Which of 11 crystals that contain cobalt has a quasiparticle mass enhancement of 1.269 within 0.040? To answer this, candidates were calculated one after another using PBEsol+DMFT as implemented in w2dynamics. The structures employed here were taken from earlier relaxations performed with r2SCAN. The calculations assume a paramagnet at 600 K. Each candidate's maximum instantaneous d-shell moment is already known from earlier calculations, and the values are tabulated as follows.

```
candidate,structure,max. instantaneous moment of a d shell (μB)
TiAl5Co,P4/mmm,1.7
Co3InN,Pm-3m,1.5
CoSi,P2_13,1.3
CoPtSiGe,Pmn2_1,1.4
ZrCoBC,P4/nmm,1.4
CoSi2,fluorite,1.3
In4CoPd,P4/mmm,1.4
CoRu5Sn6,C2/m,1.7
Co3Ni3Ir,R3m,1.7
Ca2Co2O5,P4/mmm,2.3
TiCoSiGe,Pmn2_1,1.6
```

Among crystals that contain cobalt, a larger maximum instantaneous d-shell moment has in earlier results mostly gone with a larger quasiparticle mass enhancement. The selection of candidates was guided accordingly.

1. The first calculation, for CoSi2, yields a quasiparticle mass enhancement of 1.107.
2. The value lies below the target. The next candidate, CoPtSiGe, has a larger maximum instantaneous d-shell moment of 1.4 μB and yields 1.218.
3. As the result falls short of the target, we turned to TiCoSiGe, whose maximum instantaneous d-shell moment is larger (1.6 μB). The calculated value is 1.242.

This crystal meets the requirement, and no further candidates were examined.